Search among crystals of space group Cm for a given maximum zone-centre phonon frequency without LO shift

This section searches 11 crystals of space group Cm for one with a maximum zone-centre phonon frequency without LO shift of 355.6 cm⁻¹ to within 10.0 cm⁻¹, calculating the maximum zone-centre phonon frequency without LO shift of each candidate in turn with GFN1-xTB in tblite. The candidates and their mean nearest-neighbour distance, taken from earlier calculations:

```
candidate    mean nearest-neighbour distance (Å)
AlGa3In2P6                                2.4857
B3AsN2                                    1.5576
Ga4SbAs2P3                                2.4540
SiGe8Sn                                   2.4901
Ga6SbAs5                                  2.5074
AlGa5As6                                  2.4723
In3BAs2P2                                 2.3120
Al3Ga4As7                                 2.4443
Al3Ga5As4P4                               2.4166
Ga5InP6                                   2.4386
Al5As2P3                                  2.3867
```

In earlier results for crystals of space group Cm, mean nearest-neighbour distance and maximum zone-centre phonon frequency without LO shift mostly move in opposite directions, with a larger mean nearest-neighbour distance corresponding to a lower maximum zone-centre phonon frequency without LO shift. Candidates are chosen accordingly.

Run 1: Al5As2P3, maximum zone-centre phonon frequency without LO shift 403.0 cm⁻¹. The value is above the target. The next candidate, Ga5InP6, has a larger mean nearest-neighbour distance (2.4386 Å) and gives 358.2 cm⁻¹. This is within the tolerance of the target, so this crystal is the one sought.